Finding the thickness of a film with (11-20) faces at which Ta2SeC (P-6m2) reaches a target density of states near the Fermi level

The question here is at which thickness of a film with (11-20) faces the density of states near the Fermi level of Ta2SeC (P-6m2) reaches 0.501 states/eV per atom, within 0.010 states/eV per atom, and we answer it with PBE calculations in VASP 6.6.1. Now, runs can be done at 4.8, 6.4, 7.9 and 9.5 Å, but not at any other setting.

First we try 4.8 Å. That gives 0.620 states/eV per atom.
The first run lay at the limit of the available settings, and its value is too high. Of the settings left, 7.9 Å is taken next. The result is 0.455 states/eV per atom.
So the target lies between the results at 4.8 Å and 7.9 Å, and the next run goes at 6.4 Å, in between. It gives 0.505 states/eV per atom.
That is close enough, and with three runs made the search is finished.